# A computational search of crystals of space group Pm-3m that contain nitrogen for a specified Debye temperature

Using PET-OMAD-S in UPET, we calculate the Debye temperature of 12 crystals of space group Pm-3m that contain nitrogen in sequence until one reaches 685.9 K within 20.0 K. Below, each candidate is given with its mean nearest-neighbour distance from prior calculations.

```
candidate  mean nearest-neighbour distance (Å)
Sc3InN4                                   2.26
Sc3HfN4                                   2.23
ScHf3N4                                   2.24
Sc3ZrN4                                   2.24
Al4PN3                                    2.19
Ti3AlN4                                   2.09
Sr3SbN                                    2.78
Sc3TiN4                                   2.19
TiAl3N4                                   2.05
La4PN3                                    2.75
Sc4SeN3                                   2.37
GaCu3N                                    2.12
```

For crystals of space group Pm-3m that contain nitrogen, a lower Debye temperature has mostly been found together with a larger mean nearest-neighbour distance, and the selection relies on this.

1. We start with Sc3TiN4, which gives 941.3 K.
2. The value is too high. Next comes Sc4SeN3, with a larger mean nearest-neighbour distance of 2.37 Å, giving 696.3 K.

After two runs, Sc4SeN3 satisfies the target with a value of 696.3 K.